Using PBEsol in VASP, we searched for the biaxial strain in the (001) plane at which KAlTe2 (I4/mcm) has a refractive index of 2.592, within 0.005. Only -2, -1, 0, +1 and +2 % are available as settings for the runs.

The run at -1 % gives 2.605. Since the result is too high, we tried 0 % to see the trend. It gives 2.581. Neither -1 % nor 0 % gives a result within the tolerance, although the two settings are neighbours and the target of 2.592 lies between their results. The best result is 2.581, for 0 %. A straight line through both results reaches the target at roughly -0.5 %.